For Ni3Si (Cu3Au type), runs with AM05 in VASP search for the pressure that brings the volume per atom to 10.19 Å³, within 0.01 Å³. Runs are possible only at 0, 1.5, 3 and 6 GPa.

First run: 6 GPa, giving 10.07 Å³. So far the result is too low. Because pressure lowers the volume per atom, the search turns to 3 GPa. The run there gives 10.19 Å³. This falls within the tolerance, so the search for 10.19 Å³ ends with two runs.